Finding the right biaxial strain in the (001) plane for a chosen density in Mg2Si (antifluorite)

At which biaxial strain in the (001) plane does the density of Mg2Si (antifluorite) reach 2.09 g/cm³, within 0.01 g/cm³? Calculations with r2SCAN+D3(BJ) in GPAW can answer this. Runs were possible at a fixed set of settings only. These were -2.4, -1.6, -0.8 and 0 %.

The search begins at 0 %, with a result of 2.04 g/cm³. It is known that stretching a crystal usually lowers its density. With the value too low, the search turns to −1.6 %. The result there is 2.09 g/cm³. That is within the tolerance, and the search ends.